This example asks at which biaxial strain in the (0001) plane the density of NiAu (R-3m) equals 14.797 g/cm³, to within 0.020 g/cm³. We answer it by calculations in VASP 6.6.1 with PBE. Calculations are available only at the following settings: -3, -2, -1 and 0 %.

The first run, at 0 %, gives 14.479 g/cm³.

The value so far is too low. Since stretching a crystal usually lowers its density, the next setting should lie on the side this indicates, so we try -2 %. It gives 14.800 g/cm³.

This lies close enough to the target, and we stop here.

Interpolated between the runs, the value would equal 14.797 g/cm³ at about -1.98 %.